### Screening crystals of three elements for a target longitudinal speed of sound

One candidate at a time, rev-vdW-DF2 calculations in VASP give the longitudinal speed of sound of 12 crystals of three elements, until one reaches 4.07 km/s within 0.09 km/s. The mean nearest-neighbour distance of each candidate is known from earlier calculations:

```
candidate,mean nearest-neighbour distance (Å)
Pb4Te3Se (Pm-3m),3.2196
MgPb2S3 (P-3m1),2.8127
Sb2TeSe2 (C2/m),2.8835
Ta3AlC (Pm-3m),2.3142
Pb2TeSe (P4/mmm),3.1782
Cd3Te2Se (P-3m1),2.9530
ScHfN2 (P4/mmm),2.2462
Ge3Te2Se (P3m1),2.7963
Cd2TeSe (P4/mmm),2.9463
Ge2SeS (P4/mmm),2.7675
HfPtSi (half-Heusler),2.6301
Sr2MgS3 (P-3m1),2.8383
```

Among crystals of three elements, a larger mean nearest-neighbour distance has mostly gone with a lower longitudinal speed of sound in earlier results. The search uses this as a guide.

The longitudinal speed of sound of Ge2SeS, the first candidate, comes out as 5.02 km/s. This is too high, so a crystal with a larger mean nearest-neighbour distance is next: Cd3Te2Se, at 2.9530 Å. It gives 3.46 km/s. By a straight line through the two latest results, the target lies near a mean nearest-neighbour distance of 2.8805 Å. Sb2TeSe2, at 2.8835 Å, is nearest and gives 3.27 km/s. With Sb2TeSe2, the result moved away from the target despite its mean nearest-neighbour distance. The mean nearest-neighbour distance is thus only a partial guide, and the search proceeds. Since the value falls short of the target, MgPb2S3 follows, with a smaller mean nearest-neighbour distance (2.8127 Å) and a result of 4.11 km/s. This lies within tolerance, so this crystal is the one sought.